Which of the crystals of four elements has the wanted maximum zone-centre phonon frequency without LO shift

Among 11 crystals of four elements, we look for a maximum zone-centre phonon frequency without LO shift of 639 cm⁻¹, within 20 cm⁻¹. Calculations with PBE in VASP test the candidates one after another.

Below is the mean nearest-neighbour distance of each candidate, taken from earlier calculations.

```
candidate            mean nearest-neighbour distance (Å)
Zn2AlCuSe4 (I-42m)                                2.4457
Ga2InAs2P (P3m1)                                  2.4971
MnCoNiGe (F-43m)                                  2.5051
Be2HgTe2S (P3m1)                                  2.3655
Li2GeTeO6 (R3)                                    1.9284
AlGa2SbAs2 (I-4m2)                                2.5334
ScGa2InO6 (R3)                                    2.0275
ZnHg2Te2S (P3m1)                                  2.6767
Zn2CdTeS2 (Imm2)                                  2.4708
In3SbAsN (P3m1)                                   2.4745
GaIn3Bi2As2 (P-4m2)                               2.7396
```

The choice is guided by earlier results. In crystals of four elements, a larger mean nearest-neighbour distance mostly comes with a lower maximum zone-centre phonon frequency without LO shift. The search begins with ZnHg2Te2S. It gives 237 cm⁻¹. The value is below the target. Next is Li2GeTeO6, with a smaller mean nearest-neighbour distance of 1.9284 Å. It gives 728 cm⁻¹. Next comes a linear estimate: a mean nearest-neighbour distance of about 2.0640 Å. That points to ScGa2InO6, whose mean nearest-neighbour distance is 2.0275 Å. It gives 626 cm⁻¹. Close enough. This is the crystal with a result near 639 cm⁻¹, and no more candidates are needed.